### Target mean nearest-neighbour distance: a search among crystals of three elements

This workflow searches 11 crystals of three elements for a mean nearest-neighbour distance of 2.60 Å, accepting results within 0.03 Å. Each candidate is calculated in turn with vdW-DF-C09 in SIESTA 5.4.2.

Below, the candidates are listed together with their mean atomic mass, which is known beforehand.

```
candidate  structure  mean atomic mass (u)
Fe3Ni3Sn2      P-6m2                    73
Ga2SbP          P3m1                    73
TaWN2           P3m1                    98
NaNbO3           R3c                    33
HfMoSi          Ima2                   101
HfGe5N8           Pm                    47
MgCdSe2         P3m1                    74
MgGeN2          R-3m                    31
Ti2Se3S         P3m1                    61
BiSCl           Pnma                    92
Ba3SbAs        Pm-3m                   122
```

Earlier results for crystals of three elements show that those with a higher mean atomic mass mostly have a larger mean nearest-neighbour distance, and this guides the choice of the next candidate. We begin with MgGeN2, which gives 2.10 Å. Since the value is too low, Fe3Ni3Sn2 is tried next because of its higher mean atomic mass of 73 u. Its result is 2.52 Å. Linear estimate for the mean atomic mass at the target: about 81 u. Nearest remaining candidate: MgCdSe2, at 74 u, giving 2.60 Å. With this result inside the tolerance, the crystal sought has been found.